Calculations with LDA in VASP 6.6.1 search 11 crystals that contain scandium for an effective electron mass of 2.009 mₑ, within 0.060 mₑ, one candidate at a time. A prior relaxation with PBEsol supplies the crystal structures for these calculations.

Previous calculations fix the minimum direct gap of every candidate. The table below gathers these results.

```json
[
  {"candidate": "LaScSi2O7", "structure": "C2", "minimum direct gap (eV)": 4.830},
  {"candidate": "LiScS2", "structure": "R-3m", "minimum direct gap (eV)": 2.268},
  {"candidate": "ScInSi2O7", "structure": "C2", "minimum direct gap (eV)": 3.572},
  {"candidate": "ScBN2", "structure": "P-4m2", "minimum direct gap (eV)": 0.476},
  {"candidate": "Ba3Sc2O5F2", "structure": "I4/mmm", "minimum direct gap (eV)": 4.075},
  {"candidate": "ScAlSi2O7", "structure": "C2", "minimum direct gap (eV)": 4.639},
  {"candidate": "ScInO3", "structure": "R32", "minimum direct gap (eV)": 3.097},
  {"candidate": "MgSc2HfO6", "structure": "R3", "minimum direct gap (eV)": 4.532},
  {"candidate": "ScTaO4", "structure": "Pmn2_1", "minimum direct gap (eV)": 4.075},
  {"candidate": "YScSi2O7", "structure": "C2", "minimum direct gap (eV)": 4.825},
  {"candidate": "ScGaSi2O7", "structure": "C2", "minimum direct gap (eV)": 4.100}
]
```

The choice follows a trend from earlier results for crystals that contain scandium: those with a larger minimum direct gap mostly have a larger effective electron mass.

The first candidate is Ba3Sc2O5F2, and its effective electron mass is 0.631 mₑ. The value lies below the target, and LaScSi2O7, with a larger minimum direct gap of 4.830 eV, comes next. The calculation yields 1.998 mₑ. This crystal fits the target of 2.009 mₑ, and the search concludes after two runs in total.